# Tuning the strain along [0001] under uniaxial stress to reach a chosen volume per atom for SnSe2 (CdI2 type)

Task: find the strain along [0001] under uniaxial stress that gave SnSe2 (CdI2 type) a volume per atom of 26.088 Å³, to within 0.030 Å³. The calculations were done with rev-vdW-DF2 in VASP 6.6.1. Only -1, 0, +1 and +2 % were open to calculation, so the answer had to be chosen from among these values.

We began at 0 % and obtained 26.285 Å³. At this stage the value was too high. It is known that stretching a crystal usually gives it more volume. The search therefore continued with -1 %, and the result was 26.097 Å³. The result was close enough to 26.088 Å³, within the tolerance, and the search stopped here.